## Crystals of two elements screened by net spin moment per atom

Calculations with LAK in VASP were made for one candidate after another, to find among 12 crystals of two elements one with a net spin moment per atom of 2.9 μB within 0.1 μB.

Earlier calculations had already given the volume per atom of every candidate. These values were as follows.

| candidate | structure | volume per atom (Å³) |
|---|---|---|
| FeCo3 | Cu3Au type | 11.8 |
| FeO | rock salt | 10.0 |
| SmO | rock salt | 16.7 |
| EuO | rock salt | 16.8 |
| AlNi3 | Cu3Au type | 11.5 |
| GaNi3 | Cu3Au type | 11.7 |
| CrTe | NiAs type | 24.9 |
| VAu | P4/nmm | 16.4 |
| FeNi3 | Cu3Au type | 11.5 |
| Gd2O3 | P6/mmm | 20.0 |
| MoO2 | rutile | 11.8 |
| CrN | I4/mmm | 9.3 |

For crystals of two elements, earlier results showed that the net spin moment per atom was mostly larger where the volume per atom was larger. The search made use of this.

Calculation began with FeNi3, whose net spin moment per atom came out at 1.4 μB. The result fell short of the target, and EuO, whose volume per atom was 16.8 Å³, was chosen for its larger volume per atom. It gave 3.5 μB. The linear estimate from the last two results pointed to a volume per atom of about 15.3 Å³, and VAu, whose volume per atom was 16.4 Å³, came closest of the remaining crystals. It gave 0.5 μB. Since the value was below the target, the search moved to a larger volume per atom with SmO, at 16.7 Å³, which gave 3.0 μB. This crystal met the tolerance, and the search stopped after four runs.